At what share of Ag replaced by Pd would the bulk modulus of Ag (fcc) reach 132 GPa, within 5 GPa? Calculations with PET-MAD-S 1.6 in UPET were used to find out. Only a fixed set of settings was available for the simulations: 0, 25, 50, 75 and 100 %.

A first calculation at 100 % yielded 174 GPa. The first run had used the setting at one end of the range, and its value came out too high. That left only settings on one side, so the next run used 50 %, which gave 123 GPa. With the target somewhere between 50 % and 100 %, a run at 75 % followed. The result was 148 GPa. Although 132 GPa fell between the values for 50 % and 75 %, neither was within the tolerance, and no setting lay between them. 50 % was the closer, giving 123 GPa. A straight-line estimate between the pair placed the target at about 59 %.